Finding the strain along [0001] under uniaxial stress that gives Cs2TiF6 (P-3m1) a chosen volume per atom

For Cs2TiF6 (P-3m1), the goal is a volume per atom of 18.694 Å³, with a tolerance of 0.020 Å³. The setting to vary is the strain along [0001] under uniaxial stress, and each run is an r2SCAN calculation in VASP. The available runs cover 0, +1.2, +2.4 and +3.6 % and nothing in between.

Starting from +1.2 %, the calculation gives 18.468 Å³. So far the result is too low, and stretching a crystal usually gives it more volume. That points the search toward +2.4 %, where the value becomes 18.584 Å³. A linear estimate based on the last two runs lands at about +3.5 %, so the next run uses +3.6 %, the nearest available setting. It gives 18.701 Å³. The value meets the target of 18.694 Å³ within the tolerance. The search is complete after three runs.